At which biaxial strain in the (0001) plane does the density of CdHgS2 (P3m1) reach 6.262 g/cm³, give or take 0.007 g/cm³? Calculations with LDA in SIESTA can answer that. Runs are possible at -0.75, 0, +0.75 and +1.5 %, and at no other settings.

A first calculation at 0 % yields 6.348 g/cm³. With the current value too high, we can use a simple physical fact. Stretching a crystal usually lowers its density. Following this, the search moves to +0.75 % and obtains 6.303 g/cm³. On a straight line through the last two points, the target sits at about +1.43 %. The closest setting available is +1.5 %, with a result of 6.260 g/cm³. This is close enough to the target of 6.262 g/cm³, and the search stops.